### Finding the share of F replaced by Cl that gives Cs2PtF6 (Fm-3m) a chosen mean nearest-neighbour distance

The aim is to find the share of F replaced by Cl at which Cs2PtF6 (Fm-3m) has a mean nearest-neighbour distance of 2.23 Å, within 0.02 Å. The runs use r2SCAN in the unnamed code. The possible settings are 0, 16.7, 50, 83.3 and 100 %. Values between them were not calculated.

The first run is made at 50 %. The result is 2.40 Å. The value is too high. With only one run, the direction is unclear. A run at 100 % gives 2.63 Å. A straight line through the last two runs reaches the target at about 13 %. The nearest available setting is 16.7 %. It gives 2.28 Å. By a linear estimate, the target lies at about 5 %. The run is made at 0 %, the nearest possible setting. It yields 2.23 Å. The result lies within the tolerance. No further runs were needed.